On the biaxial strain in the (11-20) plane required for a specified band gap in SnC (P6_3mc)

The aim is to determine the biaxial strain in the (11-20) plane at which the band gap of SnC (P6_3mc) reaches 0.931 eV to within 0.005 eV. The question is addressed through calculations with PBEsol in GPAW. Runs were possible at -2.4, -1.6, -0.8 and 0 % only, and the discussion below is confined to these settings.

Beginning at 0 %, the first run returns 0.856 eV. An extreme setting was chosen for the first run, and the result falls short of the target. Consequently the search is confined to one side of the range. The next run, at -1.6 %, returns 0.930 eV. The deviation from the target is within the tolerance. The search is accordingly complete after two runs.